At which biaxial strain in the (10-10) plane does the mean nearest-neighbour distance of CoNiSi4 (R-3m) reach 2.2944 Å, within 0.0010 Å? This is determined here through PBEsol calculations in VASP. Results can be obtained at -1, -0.5, 0, +0.5 and +1 %. Intermediate or additional settings are not available.

Starting at 0 %, the value obtained is 2.2909 Å. At this stage the result is too low. It is known that stretching a crystal usually moves its atoms apart. The search therefore moves to +1 %, where the value is 2.2977 Å. On a linear estimate from the last two runs, about +0.51 % is required. The run at +0.5 %, closest to this, gives 2.2944 Å. The target is thereby reached within the tolerance, which ends the search after a total of three runs.